Finding the strain along [001] under uniaxial stress that gives BaMnPbBi (Imm2) a chosen density

This search uses PBE in VASP to find the strain along [001] under uniaxial stress at which BaMnPbBi (Imm2) reaches a density of 7.56 g/cm³ within 0.01 g/cm³. The available settings are 0, +1.2, +2.4 and +3.6 %. Any answer therefore has to be one of these values.

Our first calculation is at 0 %. The result is 7.65 g/cm³. The result so far is too high. Since stretching a crystal usually lowers its density, the next setting should lie on the side that corrects this, so we ran +1.2 %, which gave 7.62 g/cm³.

A straight line through the last two runs reaches the target at about +3.6 %. The nearest available setting is +3.6 %, which gives 7.56 g/cm³. This result meets the target within the tolerance, so we stopped the search at this point.